Finding a target net spin moment per atom among crystals that contain nitrogen

Among 10 crystals that contain nitrogen, one with a net spin moment per atom of 1.352 μB (tolerance 0.050 μB) is wanted. Candidates are calculated singly with revTPSS in VASP.

Known values of density of states near the Fermi level from earlier calculations are collected here for all candidates.

```
candidate	structure	DOS within 0.2 eV of the Fermi level (states/eV per atom)
TiCrCN	R3m	0.511
ZrRu2N3	I4/mmm	0.479
TiNbCrN3	P3m1	0.353
Fe3RhN	Pm-3m	0.786
TaVN2	P4/mmm	0.535
CrN	rock salt	0.876
TaCrN2	P4/mmm	0.448
NbVN2	P4/mmm	0.643
Fe3PdN	Pm-3m	0.739
Fe3NiN	Pm-3m	0.841
```

For crystals that contain nitrogen, earlier results link a higher density of states near the Fermi level to a larger net spin moment per atom in most cases. This trend guides which candidate is tried next.

We start with TaCrN2. Its net spin moment per atom comes out as 0.604 μB. The value falls short. NbVN2, with a higher density of states near the Fermi level of 0.643 states/eV per atom, is tried next and gives 0.296 μB. The result for NbVN2 moved away from the target, against the rule of thumb, so the density of states near the Fermi level is not all that counts. Since the value is too low, we choose CrN, whose density of states near the Fermi level is higher at 0.876 states/eV per atom. The result is 1.344 μB. With this result, the sought crystal is found and the search is complete.